Using mTASK in VASP, we calculate the band gap of 10 crystals of space group P2_1/c one by one until one reaches 3.6 eV within 0.2 eV. We take the crystal structures as relaxed with HSE06+D3 and do not relax them again. The known mean atomic mass of all candidates appears in the table below.

```json
[
  {"candidate": "ZnH6C2", "mean atomic mass (u)": 10.61},
  {"candidate": "SiTe2", "mean atomic mass (u)": 94.43},
  {"candidate": "TeH4CN2", "mean atomic mass (u)": 21.46},
  {"candidate": "H4CSN2", "mean atomic mass (u)": 9.51},
  {"candidate": "P2Se3", "mean atomic mass (u)": 59.77},
  {"candidate": "H4CN2O", "mean atomic mass (u)": 7.51},
  {"candidate": "MgH6C2", "mean atomic mass (u)": 6.04},
  {"candidate": "HgH6C2", "mean atomic mass (u)": 25.63},
  {"candidate": "P2S3", "mean atomic mass (u)": 31.63},
  {"candidate": "H3C4S3N", "mean atomic mass (u)": 14.66}
]
```

Earlier work on crystals of space group P2_1/c shows the band gap mostly falling as the mean atomic mass rises, so candidates with a higher mean atomic mass are expected to have a smaller band gap.

The search starts with SiTe2 and yields 2.1 eV. Too low. The next candidate, P2Se3, has a lower mean atomic mass (59.77 u) and yields 3.0 eV. From a linear estimate, the target lies at a mean atomic mass of about 36.66 u. Among the candidates left, P2S3 is closest with 31.63 u, giving 3.5 eV. It is the crystal the search is after, so no further candidate is checked.